The task is to find the biaxial strain in the (001) plane at which Cu2HgGeS4 (I-42m) has a density of 5.35 g/cm³, within 0.01 g/cm³. For this, calculations are made with SevenNet-0 in SevenNet 0.13.0. Runs are restricted to a fixed set of settings, namely -2, -1, 0, +1 and +2 %.

At -1 %, the first run gives 5.39 g/cm³. The result obtained so far is too high. This can be corrected by using the fact that stretching a crystal usually lowers its density. On that basis +1 % is chosen, giving 5.33 g/cm³.

By a linear estimate through the last two points, about +0.3 % would be needed. The run is therefore made at 0 %, the nearest available setting, and gives 5.36 g/cm³. The required accuracy has been reached, and the search is finished with three runs.